# Which of the crystals that contain tellurium has the wanted minimum direct gap

Among 16 crystals that contain tellurium, we look for one whose minimum direct gap is 0.38 eV, allowing 0.06 eV. Each candidate's minimum direct gap is calculated in turn using LDA in GPAW. The geometries were taken from an earlier relaxation with PBE, a method different from the one used here.

Each candidate's mean atomic mass is known already. These values are listed below.

```
candidate	mean atomic mass (u)
AlGaCu2Te4 (I-4)	92
MgCdTe2 (Pmn2_1)	98
YTeF (P4/nmm)	79
ScSb3Te3Se3 (Cm)	103
Li2GeTeO6 (R3)	31
ZnCd3Te2Se2 (Cmm2)	102
GaInHgTe4 (I-4)	128
WMoTeO9 (P3m1)	46
Pb2TeS (P4/mmm)	144
Zn2TeSe (P3m1)	84
Cd3TeSeS (Cm)	96
Cd2TeS (P-4m2)	96
Ga2CdTe4 (I-4)	109
Cd3Te2Se (Imm2)	112
SnPb3Te4 (P4/mmm)	156
Si2TeS3 (C2)	47
```

For crystals that contain tellurium, earlier results indicate that the mean atomic mass and the minimum direct gap mostly move in opposite directions, with a higher mean atomic mass going with a smaller minimum direct gap. We let this guide the search. The first candidate is Li2GeTeO6, whose minimum direct gap comes out at 1.76 eV. The result is too high, so we pick Ga2CdTe4, which has a higher mean atomic mass of 109 u. Its calculation gives 0.87 eV. Taking the last two results as points on a straight line places the target at a mean atomic mass near 152 u. With 156 u, SnPb3Te4 is the nearest remaining candidate. It gives 0.36 eV. This crystal satisfies the target of 0.38 eV, which ends the search.